### Target band gap: candidates among crystals that contain tellurium

We search 14 crystals that contain tellurium for a band gap of 1.87 eV, allowing 0.07 eV. The band gap of each candidate is computed separately with LDA in ABINIT. Structures used here come from earlier relaxations with PBE+D3(BJ). The mean atomic masses of the candidates, known in advance, are:

```
candidate,structure,mean atomic mass (u)
MoTeS,R3m,85
MoSnTeO8,P3m1,43
Al4TeSeS2,P3m1,47
TeO3,C2/m,44
ReMoTe2S2,P-6m2,100
BiSbTeSe2,R3m,123
Sc2Te2Se,R3m,85
InSbTeSe2,R3m,104
Sb2Te3,R-3m,125
In4TeSeS2,P3m1,91
TiTe2,CdI2 type,101
MoTeSe,R3m,101
PtTe2,CdI2 type,150
TeSeO6,C2,38
```

Earlier results for crystals that contain tellurium show that those with a higher mean atomic mass mostly have a smaller band gap. This guides the choice of candidates. Starting with ReMoTe2S2, we obtain 0.00 eV. This is too low, so the next candidate has a lower mean atomic mass: TeSeO6, with 38 u. It gives 1.85 eV. This is within the tolerance, so this crystal is the one sought.